## TiNbCu2 (Pmm2): finding the right pressure for a target Fermi velocity

This search looks for the pressure that brings the Fermi velocity of TiNbCu2 (Pmm2) to 3.774 ×10⁵ m/s (tolerance 0.010 ×10⁵ m/s). Calculations use PBE in GPAW. The available settings are limited to 0, 2, 4 and 8 GPa, and the answer must be sought among these.

Starting point 0 GPa, result 3.749 ×10⁵ m/s.

First run was at the edge of the available settings, and the value fell short. That leaves only settings on one side to try. Running 2 GPa next: 3.801 ×10⁵ m/s. Neither 0 GPa nor 2 GPa gets within the tolerance of the target, although 3.774 ×10⁵ m/s lies between their results and the two settings are neighbours. The nearer one is 0 GPa, with 3.749 ×10⁵ m/s. A straight line through both results crosses 3.774 ×10⁵ m/s at about 1.0 GPa.